# Picking from crystals of space group Immm by longitudinal speed of sound

12 crystals of space group Immm. Looking for a longitudinal speed of sound of 3.99 km/s (within 0.20 km/s). One calculation per candidate, PBEsol in the unnamed plane-wave code.

Known from earlier runs: the volume per atom of each candidate. See the table.

| candidate | volume per atom (Å³) |
|---|---|
| KNa2Cl3 | 24.912 |
| Ti2SiGeO8 | 9.498 |
| Sc4GaN5 | 10.839 |
| Nb2NiSi2 | 13.972 |
| Zr3CN2 | 12.114 |
| Mg2SnTe3 | 27.763 |
| Li9BiSb2 | 17.499 |
| Ti2GeSnO8 | 10.580 |
| Ir3WO8 | 10.748 |
| Y3In2N5 | 13.691 |
| NiRh2 | 12.540 |
| SrCd2O3 | 14.713 |

Among crystals of space group Immm, earlier results link a larger volume per atom to a lower longitudinal speed of sound in most cases. The choice follows this.

First candidate: Sc4GaN5. Longitudinal speed of sound: 9.09 km/s. Too high. Next comes KNa2Cl3, whose volume per atom is larger at 24.912 Å³. Its result is 4.27 km/s. Linear estimate: volume per atom near 25.730 Å³. Nearest remaining candidate is Mg2SnTe3, at 27.763 Å³. Got 3.93 km/s. So this crystal meets the target of 3.99 km/s. Search finished after three runs.